Which of 15 crystals that contain aluminium has an effective hole mass of 0.54 mₑ, within 0.05 mₑ? We calculate the effective hole mass with PBE in CP2K, one candidate at a time. The structures used here come from an earlier relaxation with r2SCAN, not with the method of the present calculations. The band gap of each candidate is known from earlier calculations and is listed below.

| candidate | structure | band gap (eV) |
|---|---|---|
| TaNbAl2O8 | Pnc2 | 3.0 |
| Al4In2SbAs3P2 | Cm | 0.8 |
| AlGa3O6 | R3 | 3.4 |
| AlBP2 | P3m1 | 0.6 |
| LaAl2Bi5O12 | Cm | 2.5 |
| Al7Ga2InSb6As4 | Pm | 0.4 |
| AlGa3In2P6 | Cm | 0.6 |
| Al2GaSb3 | Imm2 | 0.8 |
| La2TaAlO7 | Cmmm | 0.7 |
| YAl4InN6 | Cm | 2.4 |
| HfAl2O5 | Cmcm | 5.3 |
| Al2GaP3 | Imm2 | 1.6 |
| AlGaBN3 | P3m1 | 2.9 |
| AlGaIn6S8 | Amm2 | 0.7 |
| ZrAl2O5 | Cmcm | 4.9 |

In earlier results for crystals that contain aluminium, the band gap and the effective hole mass mostly rise together, so a larger band gap points to a larger effective hole mass. This guides the choice.

1. We begin with AlGa3O6. Its effective hole mass comes out as 1.49 mₑ.
2. Since the result is above the target, we look for a smaller band gap. Al2GaSb3, at 0.8 eV, gives 0.13 mₑ.
3. The linear estimate from the last two results is a band gap of about 1.6 eV. The closest remaining candidate is Al2GaP3, with 1.6 eV, and it yields 0.30 mₑ.
4. From a linear estimate, a band gap of about 2.7 eV should hit the target. Of the remaining crystals, AlGaBN3 is closest at 2.9 eV, and its result is 0.57 mₑ.

Since this is close enough to 0.54 mₑ, we have found the crystal and stop here after four runs.